This search asks which of 11 crystals of space group Cm reaches a minimum direct gap of 2.859 eV, within 0.090 eV. The minimum direct gap is computed for a single candidate at each step, with RPBE in GPAW. Before these calculations, all structures had been relaxed with PBE. Here are the candidates together with their known mean atomic mass.

| candidate | mean atomic mass (u) |
|---|---|
| Cd2TeS | 96 |
| YGa2InO6 | 44 |
| Pb3TeSeS | 143 |
| GaAlN2 | 31 |
| AlGa2InSe6 | 76 |
| AlGa2InS6 | 47 |
| Sc3InO6 | 35 |
| AlGa3O6 | 33 |
| Al3Ga5N8 | 34 |
| Al3Ga2InN6 | 35 |
| AlGa2InO6 | 38 |

We let earlier results for crystals of space group Cm guide the choice. In those, the ones with a higher mean atomic mass mostly have a smaller minimum direct gap.

For YGa2InO6, the first candidate, we obtain 2.088 eV. The value falls short, so we look for a lower mean atomic mass. GaAlN2 has 31 u and gives 2.872 eV. With this result within the tolerance, we have found our crystal after two runs in total.